To find which of 11 crystals that contain yttrium reaches a band gap of 6.39 eV (within 0.20 eV), I ran HSE06 in the unnamed plane-wave code on one candidate after another. The structures were relaxed beforehand with PBE, not with the method used for these values.

Here are the candidates with their known mean atomic mass:

| candidate | structure | mean atomic mass (u) |
|---|---|---|
| YScAl2O6 | P-3m1 | 28.4 |
| YScO3 | I4/mcm | 36.4 |
| Y3Au3Se5S | R3 | 107.0 |
| YClO | P4/nmm | 46.8 |
| YInN2 | P4/nmm | 57.9 |
| YScSi2O7 | C2 | 27.5 |
| YCd4BiO4 | P4/mmm | 81.2 |
| YTiAl2O6 | Imm2 | 28.7 |
| YSc4InN6 | C2 | 39.0 |
| YAl2GaN4 | I4/mmm | 33.6 |
| YScAl2O6 | Imm2 | 28.4 |

Among crystals that contain yttrium, a higher mean atomic mass has mostly gone with a smaller band gap in earlier results. I relied on that when picking candidates. For Y3Au3Se5S, my first candidate, the band gap is 0.65 eV. The value is too low, so YClO is tried next for its lower mean atomic mass of 46.8 u. It gives 6.53 eV. So this is the crystal I was looking for.